SnPbO3 (I4/mcm): finding the biaxial strain in the (001) plane that gives a target minimum direct gap

We sought the biaxial strain in the (001) plane at which the minimum direct gap of SnPbO3 (I4/mcm) reaches 1.91 eV, within 0.03 eV. The minimum direct gap was calculated with rMS-RPBEl in VASP. Only -1.5, -0.75, 0, +0.75 and +1.5 % are available as settings for the runs.

At 0 %, the result is 2.15 eV.

Since the result is too high, we tried -1.5 % to see the trend. It gives 2.41 eV.

The linear estimate is +1.38 %. The nearest setting we can use is +1.5 %. It gives 1.91 eV.

The search stops here, since the result matches 1.91 eV within the tolerance.